Determination of the pressure yielding a specified basal-plane product of resistivity and mean free path for CoSn (P6/mmm)

For CoSn (P6/mmm), the pressure that brings the basal-plane product of resistivity and mean free path to 61.8 ×10⁻¹⁶ Ω m² within 0.5 ×10⁻¹⁶ Ω m² was sought through calculations with PBEsol in VASP. Results can be obtained at 0, 5, 10 and 20 GPa, and at no other settings.

At 0 GPa, the first calculation yielded 65.4 ×10⁻¹⁶ Ω m². With the first run placed at the end of the range and its value found to be too high, the settings on one side were excluded. The calculation at 5 GPa followed and gave 61.6 ×10⁻¹⁶ Ω m². This lies within the tolerance, and the search was ended after two runs. By interpolation between the runs, a value of exactly 61.8 ×10⁻¹⁶ Ω m² would be reached at about 4.74 GPa.